# A prescribed Fermi velocity for Fe (bcc) and the biaxial strain in the (001) plane required to reach it

The following question is considered: at which biaxial strain in the (001) plane is a Fermi velocity of 3.963 ×10⁵ m/s obtained for Fe (bcc), within 0.003 ×10⁵ m/s? It is answered by calculations with PBE in Quantum ESPRESSO. The settings open to calculation are restricted to -2, -1, 0, +1 and +2 %.

A first calculation is made at -2 %, giving 3.972 ×10⁵ m/s.
A value that is too high was obtained in the first run, which used the end point of the range of settings. The remaining settings all lie on one side of it, and -1 % is taken next. It gives 3.965 ×10⁵ m/s.
The target of 3.963 ×10⁵ m/s is reached at -1 %, where 3.965 ×10⁵ m/s is found, and the search is concluded after two runs.